## A crystal with a target volume per atom from a set of crystals of space group F-43m that contain sulfur

Target: a volume per atom of 18.82 Å³, within 0.30 Å³, among 9 crystals of space group F-43m that contain sulfur. Each candidate is calculated in turn with MACE-MPA-0 in MACE. Each candidate's mean atomic mass is already available, as listed below.

| candidate | mean atomic mass (u) |
|---|---|
| Zn2SeS | 60 |
| CdZnS2 | 60 |
| CoNiRh4S8 | 56 |
| SnTeS | 93 |
| Cr4FeCuS8 | 42 |
| MgZnAl4S8 | 32 |
| LiCr4AlS8 | 36 |
| Co4NiCuS8 | 44 |
| Y4MgZnS8 | 50 |

Earlier results for crystals of space group F-43m that contain sulfur show that those with a higher mean atomic mass mostly have a larger volume per atom, which guides the choice.

1. First, SnTeS is calculated: 29.39 Å³.
2. The result is too high. Next is Y4MgZnS8, whose mean atomic mass is lower (50 u), giving 24.48 Å³.
3. Too high, so we move to a lower mean atomic mass: MgZnAl4S8, with 32 u, gives 18.74 Å³.

With the target of 18.82 Å³ met within tolerance, this crystal ends the search. In total, three runs were made.